Matching a required formation energy among crystals of space group P-43m

Which of 10 crystals of space group P-43m has a formation energy of -0.197 eV/atom, within 0.040 eV/atom? The formation energy is calculated with PET-OMat-S in UPET 0.3.1, one candidate at a time. Each candidate's mean nearest-neighbour distance, as found in earlier calculations, appears in the table below.

```
candidate  mean nearest-neighbour distance (Å)
V4W4Si3Sn                                 2.56
Al3BP4                                    2.17
W3SiC4                                    1.94
In3BP4                                    2.24
Rb4MoS4                                   2.79
Ti3SiC4                                   1.97
MgZn3Te4                                  2.70
Ga3BP4                                    2.17
Ti3TaC4                                   2.06
Zn3HgS4                                   2.40
```

Among crystals of space group P-43m, a larger mean nearest-neighbour distance has mostly gone with a lower formation energy in earlier results, and the search uses this as a guide.

Starting with Rb4MoS4, the result is -0.880 eV/atom.

The result is too low. A crystal with a smaller mean nearest-neighbour distance follows, Zn3HgS4 at 2.40 Å, and gives -0.629 eV/atom.

To raise the result, a crystal with a smaller mean nearest-neighbour distance is taken: Ga3BP4 (2.17 Å). Its result is -0.285 eV/atom.

Drawing a straight line through the last two results gives a mean nearest-neighbour distance of about 2.11 Å. Ti3TaC4, with 2.06 Å, lies nearest and yields -0.216 eV/atom.

This is the crystal that was looked for, and the search stops here.